I looked for one of 12 crystals that contain aluminium with a density of states near the Fermi level of 0.146 states/eV per atom within 0.010 states/eV per atom, calculating the candidates one by one with r2SCAN+D3(BJ) in GPAW. I should mention that the crystal structures were relaxed beforehand with PBE, not with the method used here. The mean atomic mass of every candidate is already known and is listed below.

```
candidate             mean atomic mass (u)
LiAl (Fd-3m)                          17.0
Al2Au (antifluorite)                  83.6
AlGaSbN (R3m)                         58.1
AlGa (Aem2)                           48.4
Ba3Al3SiGe2 (R32)                     74.0
Al2Sn (Immm)                          57.6
AlGa3As2N2 (P3m1)                     51.8
AlGaAsN (R3m)                         46.4
Al3SiB5 (Amm2)                        18.1
Al3B5C (Amm2)                         16.3
AlSb (rock salt)                      74.4
AlSb (Cmcm)                           74.4
```

Among crystals that contain aluminium, a higher mean atomic mass usually goes with a higher density of states near the Fermi level, at least in earlier results. That steered which candidates I picked.

For AlSb (Cmcm), the first candidate, the density of states near the Fermi level came out as 0.362 states/eV per atom. Too high, so I moved to a crystal with a lower mean atomic mass, namely AlGaAsN (46.4 u), which gave 0.126 states/eV per atom. A straight line through the last two results puts the target at a mean atomic mass of about 48.8 u. Of those left, AlGa comes nearest with 48.4 u, and it gave 0.146 states/eV per atom. So this is the crystal in question, and the search ended after three runs.